Screening crystals that contain aluminium for a target Fermi velocity

This search covers 13 crystals that contain aluminium and targets a Fermi velocity of 4.741 ×10⁵ m/s within 0.200 ×10⁵ m/s. The Fermi velocity is calculated for each candidate in turn, with WC in Quantum ESPRESSO 7.5. Structural relaxation was done separately, with PBEsol.

The mean atomic mass is already known for each candidate and is listed below.

<table>
<tr><th>candidate</th><th>structure</th><th>mean atomic mass (u)</th></tr>
<tr><td>AlWPC</td><td>P3m1</td><td>63.45</td></tr>
<tr><td>Al3Co</td><td>P4/mmm</td><td>34.97</td></tr>
<tr><td>AlWCO</td><td>P3m1</td><td>59.71</td></tr>
<tr><td>Al2CoIr</td><td>P4/mmm</td><td>76.28</td></tr>
<tr><td>TaAlCoRu</td><td>P4mm</td><td>91.98</td></tr>
<tr><td>AlCu</td><td>Pmmn</td><td>45.26</td></tr>
<tr><td>AlCuPtRh</td><td>F-43m</td><td>97.13</td></tr>
<tr><td>Al2NiRh</td><td>P4/mmm</td><td>53.89</td></tr>
<tr><td>Al2Ni</td><td>I4/mmm</td><td>37.55</td></tr>
<tr><td>AlWCN</td><td>P3m1</td><td>59.21</td></tr>
<tr><td>AlWAsC</td><td>P3m1</td><td>74.44</td></tr>
<tr><td>Al3Rh</td><td>Cu3Au type</td><td>45.96</td></tr>
<tr><td>TaAlNiRu</td><td>P4mm</td><td>91.92</td></tr>
</table>

In earlier results for crystals that contain aluminium, candidates with a higher mean atomic mass were mostly those with a lower Fermi velocity. This informs which one we try next. The first result, for AlWCN, is 4.028 ×10⁵ m/s. The result is below the target. Next is Al2NiRh, with a lower mean atomic mass of 53.89 u, giving 4.672 ×10⁵ m/s. This crystal fits the search, and no further candidates need to be checked.